Which volume per atom gives BAs (zinc blende) a pressure of 7.3 GPa, to within 0.9 GPa? Calculations with B3LYP5 in the unnamed plane-wave code are used to find out. Consider only 12.809, 13.354, 13.626, 13.899 and 14.444 Å³, since runs at any other setting are not possible here.

A first calculation at 13.626 Å³ gives 4.3 GPa.

With the value too low, the next setting is chosen on the side indicated by the fact that a smaller volume means a higher pressure. This is 12.809 Å³, and the result is 14.7 GPa.

The line through the two most recent results meets the target at roughly 13.39 Å³. Rounded to an available setting, this is 13.354 Å³, giving 7.4 GPa.

The tolerance is satisfied, and the search is complete.